Looking for a surface energy of 1.311 J/m² within 0.030 J/m² among 8 films with (101) faces that contain oxygen, calculating one candidate at a time with SevenNet-0 in SevenNet.

Below is the mean nearest-neighbour distance per candidate, as found in earlier calculations.

| candidate | crystal structure | film | mean nearest-neighbour distance (Å) |
|---|---|---|---|
| LaCuSbO(101) | P4/nmm | 7.6 Å | 2.40 |
| Ce2BiO2(101) | I4/mmm | 3.8 Å | 2.40 |
| Ba2LuCu3O6(101) | P4/mmm | 10.9 Å | 2.04 |
| Bi2SeO2(101) | I4/mmm | 11.2 Å | 2.40 |
| CuO(101) | P4_2/mmc | 10.3 Å | 1.90 |
| ZrGeO4(101) | I4_1/a | 13.3 Å | 1.84 |
| La2BiO2(101) | I4/mmm | 7.7 Å | 2.44 |
| SiO2(101) | rutile | 9.0 Å | 1.69 |

Among films with (101) faces that contain oxygen, a larger mean nearest-neighbour distance mostly goes with a lower surface energy in earlier results. We use that to guide the choice.

The first run is La2BiO2(101), giving 0.465 J/m². Below target. Next is CuO(101), with a smaller mean nearest-neighbour distance (1.90 Å). Result: 0.601 J/m². That falls short. Trying a smaller mean nearest-neighbour distance with SiO2(101) (1.69 Å) gives 1.755 J/m². A straight line through the last two results puts the target at a mean nearest-neighbour distance of about 1.77 Å. Of those left, ZrGeO4(101) (1.84 Å) is closest, and it gives 1.299 J/m². That settles it: this is the crystal we were looking for.